Among 12 crystals of space group P2_1/m, one is sought whose band gap lies within 0.200 eV of 1.243 eV. Each candidate is calculated in turn with PBEsol in VASP 6.6.1.

The formation energy of each candidate is known from earlier calculations and is listed below.

```
candidate,formation energy (eV/atom)
GeSnO4,-1.665
LuYO3,-3.705
NbWSi4,-0.513
Ti2SiGe,-0.756
LuScO3,-3.657
Na5InS4,-1.023
Si2SnN4,-0.704
Ti3P2N2,-1.031
NiPt3Si4,-0.697
Hf3CN2,-1.714
Sc2InN3,-1.312
Mg2ZnO3,-2.348
```

Within crystals of space group P2_1/m, the formation energy and the band gap have so far tended to move in opposite directions, those with a higher formation energy mostly having a smaller band gap. This informs the selection. The calculation of NbWSi4, as first candidate, yields 0.000 eV. Too low. Moving to a lower formation energy, the search takes Sc2InN3, whose formation energy is −1.312 eV/atom, and obtains 1.180 eV. That identifies the crystal in question, and the search stops here.